Goal: among 13 crystals of space group P1, one with a band gap of 0.55 eV, within 0.10 eV. The band gap is calculated per candidate with WC in SIESTA 5.4.2.

The table below lists the mean nearest-neighbour distance of each candidate from earlier calculations.

<table>
<tr><th>candidate</th><th>mean nearest-neighbour distance (Å)</th></tr>
<tr><td>Ba4Se3S5</td><td>2.5821</td></tr>
<tr><td>Ba4SeS7</td><td>2.5089</td></tr>
<tr><td>Zr3HfO8</td><td>2.0667</td></tr>
<tr><td>Zn4Si2GeSnN8</td><td>1.8632</td></tr>
<tr><td>TaNbGeSe</td><td>2.6152</td></tr>
<tr><td>Li3AlGa2S3O3</td><td>2.0329</td></tr>
<tr><td>Li3AlGa2SO5</td><td>1.9904</td></tr>
<tr><td>Zr3HfSe8</td><td>2.6333</td></tr>
<tr><td>ScInSiGeO7</td><td>1.7706</td></tr>
<tr><td>ZnCd2HgS4</td><td>2.4151</td></tr>
<tr><td>KNaGa2O4</td><td>2.1342</td></tr>
<tr><td>MgHgSi2S5O</td><td>2.1759</td></tr>
<tr><td>ZrHf3Se8</td><td>2.6235</td></tr>
</table>

The search is guided by earlier results for crystals of space group P1: where the mean nearest-neighbour distance is larger, the band gap is mostly smaller. For Zr3HfO8, the first candidate, the calculation gives 3.78 eV. We need a lower value and therefore a larger mean nearest-neighbour distance. The next candidate, Zr3HfSe8 (2.6333 Å), yields 0.54 eV. This crystal meets the target of 0.55 eV, and the search stops here.